The following runs, performed with PBE in CP2K 2026.2, seek the pressure that brings the change in volume per atom of ScRu (CsCl type) to -2.702 %, with a tolerance of 0.300 %. Calculations are available only at the following settings: 4, 8, 12 and 16 GPa.

The search begins at 12 GPa, where the result is -7.048 %. This is below the target. Since a single run does not show which direction to take, a second run is made at 8 GPa. It gives -4.971 %. Linear estimation from the two latest results suggests a setting of about 3.6 GPa. The nearest one available, 4 GPa, returns -2.643 %. This value meets the target of -2.702 % within the tolerance, which concludes the search.